The task is to find a crystal with a transverse speed of sound of 1.651 km/s, within 0.100 km/s, among 15 crystals of space group Pm-3m. Calculations run one by one with PBEsol in VASP 6.6.1. The mean nearest-neighbour distance of each candidate is known from earlier calculations. The table below lists them.

```json
[
  {"candidate": "RbLi3I4", "mean nearest-neighbour distance (Å)": 3.23},
  {"candidate": "Rb3BrO", "mean nearest-neighbour distance (Å)": 2.95},
  {"candidate": "K3AgBr4", "mean nearest-neighbour distance (Å)": 3.15},
  {"candidate": "Y3ScP4", "mean nearest-neighbour distance (Å)": 2.76},
  {"candidate": "Sr3BiN", "mean nearest-neighbour distance (Å)": 2.80},
  {"candidate": "Co3PbN", "mean nearest-neighbour distance (Å)": 2.09},
  {"candidate": "Ca3SnSe4", "mean nearest-neighbour distance (Å)": 2.95},
  {"candidate": "Co4N", "mean nearest-neighbour distance (Å)": 1.99},
  {"candidate": "Ti3InC", "mean nearest-neighbour distance (Å)": 2.27},
  {"candidate": "NbCo2Ag", "mean nearest-neighbour distance (Å)": 2.53},
  {"candidate": "HgPb3Te4", "mean nearest-neighbour distance (Å)": 3.17},
  {"candidate": "Mg4TeS3", "mean nearest-neighbour distance (Å)": 2.70},
  {"candidate": "Fe3SnC", "mean nearest-neighbour distance (Å)": 2.05},
  {"candidate": "Y4As3P", "mean nearest-neighbour distance (Å)": 2.86},
  {"candidate": "Sc4AsP3", "mean nearest-neighbour distance (Å)": 2.65}
]
```

The search relies on earlier results for crystals of space group Pm-3m. In these, the transverse speed of sound is mostly lower where the mean nearest-neighbour distance is larger.

1. Candidate 1 is Co4N. The calculated transverse speed of sound is 3.644 km/s.
2. The value is too high, so the search moves to a larger mean nearest-neighbour distance. Sr3BiN has 2.80 Å, and its result is 2.612 km/s.
3. Too high. So the next pick has a larger mean nearest-neighbour distance. RbLi3I4, with 3.23 Å, gives 1.532 km/s.
4. Linear estimate: mean nearest-neighbour distance about 3.18 Å. Closest left: HgPb3Te4, at 3.17 Å. Value: 1.554 km/s.

This is the crystal that was looked for. The search ends here.